We search 10 crystals of space group Pmm2 that contain silver for one with a volume per atom of 21.20 Å³, within 0.30 Å³. Each candidate is calculated in turn with PBE in VASP 6.6.1.

Below, each candidate is shown with its mean atomic mass, which is known beforehand.

| candidate | mean atomic mass (u) |
|---|---|
| Ni3Ag2AuSn2 | 103 |
| Ni3Cu2AgGe2 | 70 |
| In3CuAg3Sn | 106 |
| Al2Cu3Ag3 | 71 |
| NiAg3 | 96 |
| In4CuAg3 | 106 |
| In3Ag3Sb2 | 114 |
| Ni3Cu2AgSn2 | 81 |
| CuAg2Sn | 99 |
| Ag2AuIr | 151 |

For crystals of space group Pmm2 that contain silver, earlier results suggest that the mean atomic mass and the volume per atom tend to rise together. That helps in choosing which candidate to try.

We start with Al2Cu3Ag3, which gives 14.95 Å³.

The result is below the target. Next is In4CuAg3, with a higher mean atomic mass of 106 u, which gives 21.31 Å³.

This is the crystal we were after, which ends the search after two runs.